Sought among 13 gold-doped crystals: a maximum gap near the Fermi level of 1.201 eV, within 0.100 eV. Candidates are calculated one at a time with HSE06 in the unnamed code.

From previous calculations, the candidates have the following changes in volume per atom:

| candidate | crystal structure | defect | change in volume (%) |
|---|---|---|---|
| Ag2HgSiTe2Se2 | C2 | Au-doped, cell of 32 atoms | -0.973 |
| Hf3N4 | I-43d | Au-doped, cell of 28 atoms | 1.619 |
| Ge3N4 | P6_3/m | Au-doped, cell of 42 atoms | 0.234 |
| Cu2AgPS4 | Pmn2_1 | Au-doped, cell of 32 atoms | 1.976 |
| BiFeO3 | R3c | Au-doped, cell of 40 atoms | 2.015 |
| BeO | P4_2/mnm | Au-doped, cell of 64 atoms | 3.606 |
| SiO2 | rutile | Au-doped, cell of 48 atoms | 3.571 |
| Ag2SiTe3 | Cmc2_1 | Au-doped, cell of 36 atoms | -0.388 |
| Zn3P2 | P4_2/nmc | Au-doped, cell of 40 atoms | 0.324 |
| Mg2CdSeS2 | Cmc2_1 | Au-doped, cell of 36 atoms | 0.063 |
| LiNbO3 | R3c | Au-doped, cell of 40 atoms | 3.235 |
| ZrO2 | P2_1/c | Au-doped, cell of 24 atoms | 0.343 |
| ZnAg2SiO4 | Pc | Au-doped, cell of 32 atoms | 1.911 |

In earlier results for gold-doped crystals, changes in volume per atom and maximum gaps near the Fermi level mostly rise together: a larger change in volume per atom usually means a larger maximum gap near the Fermi level. This guides the choice. First candidate: Au-doped SiO2, 3.350 eV. The result is too high, which points to a smaller change in volume per atom. The next candidate is therefore Au-doped ZrO2, with a change in volume per atom of 0.343 %, and it gives 1.928 eV. The value is above the target, so the next candidate has a smaller change in volume per atom. This is Au-doped Ag2SiTe3 (-0.388 %), which gives 1.185 eV. Close enough to 1.201 eV, so this is the crystal sought.